Using GPAW with PBEsol, the minimum optical phonon frequency is calculated for one candidate at a time, to find which of 13 crystals of two elements has a value of 312.71 cm⁻¹, within 10.00 cm⁻¹. The bulk modulus of each candidate is already known from earlier calculations and is listed in the table below.

```
candidate,structure,bulk modulus (GPa)
ReGe2,I4/mmm,191.44
ZnPt3,Cu3Au type,245.16
Fe3Sb,Cu3Au type,130.14
SiC,wurtzite,222.69
NaPb,P4/mmm,28.27
TiH2,I4/mmm,153.48
SiO2,P4_12_12,14.03
InSe,Pnnm,32.71
FeB2,P6/mmm,308.37
MgB2,P6/mmm,152.52
OsSe2,Pnnm,162.25
SiGe7,P-43m,71.97
MgF2,rutile,99.67
```

Earlier results for crystals of two elements show that those with a higher bulk modulus mostly also have a higher minimum optical phonon frequency. This was used to guide the choice of candidates. The search starts with SiO2, which gives 42.01 cm⁻¹. The result lies below the target, so MgF2 is tried next, as its bulk modulus is higher (99.67 GPa). It gives 76.03 cm⁻¹. Since the result is below the target, a crystal with a higher bulk modulus is chosen next. This is OsSe2, whose bulk modulus is 162.25 GPa, and it gives 109.51 cm⁻¹. This is too low, so the next candidate has a higher bulk modulus: SiC, with 222.69 GPa. It gives 252.15 cm⁻¹. A straight line through the two latest results points to a bulk modulus near 248.35 GPa. The remaining candidate closest to this is ZnPt3 (245.16 GPa). The calculation yields 111.50 cm⁻¹. Here the rule of thumb fails, because the result for ZnPt3 moved away from the target. The bulk modulus alone does not decide the outcome, so the search continues. Since the result is below the target, a crystal with a higher bulk modulus is chosen next. This is FeB2, whose bulk modulus is 308.37 GPa, and it gives 312.06 cm⁻¹. Since this lies within the tolerance, this crystal is the one being searched for.